This report tracks a search for the biaxial strain in the (0001) plane that brings the strain normal to the plane of MgZnTe2 (P3m1) to 0.7 % within 0.1 %, using PBE+D3(BJ) in SIESTA 5.4.2. At present, runs can be done only at -1.6, -0.8, +0.8 and +1.6 %.

We start at +0.8 % and obtain -0.7 %.

So far the result is too low, and a crystal that is stretched in a plane usually gets thinner across it. The search therefore moves to -0.8 %, giving 0.6 %. With 0.6 % at -0.8 %, the target is met after two runs.